For Al3Co2Ag (Cm), the aim is a volume per atom of 13.32 Å³, within 0.02 Å³, by adjusting the pressure. Each run is calculated with PBE in VASP. Calculations are available only at 0, 1.5, 3 and 4.5 GPa.

The first run, at 0 GPa, gives 13.62 Å³.

It is known that pressure lowers the volume per atom. As the current value is too high, the next run uses 3 GPa and gives 13.32 Å³.

This is close enough to the target, and two runs suffice.